Finding the strain along [001] under uniaxial stress that gives Cu4AuPd3 (Pmm2) a chosen density

We seek the strain along [001] under uniaxial stress at which Cu4AuPd3 (Pmm2) has a density of 11.746 g/cm³, to within 0.005 g/cm³. The answer comes from EAM calculations run in LAMMPS. The accessible settings are limited to -3, -2, -1 and 0 %.

The search begins at 0 %, which yields 11.646 g/cm³. Because stretching a crystal usually lowers its density, the search can respond to a value that is too low in a definite way. It continues with -1 %. That run gives 11.676 g/cm³. A straight line through the last two runs reaches the target at about -3.3 %. The nearest available setting is -3 %, which gives 11.749 g/cm³. This result is within the tolerance. No further run is needed.

The table below lists all runs described above. They appear in the order in which they were made.

```
strain (%)	density (g/cm³)
0	11.646
-1	11.676
-3	11.749
```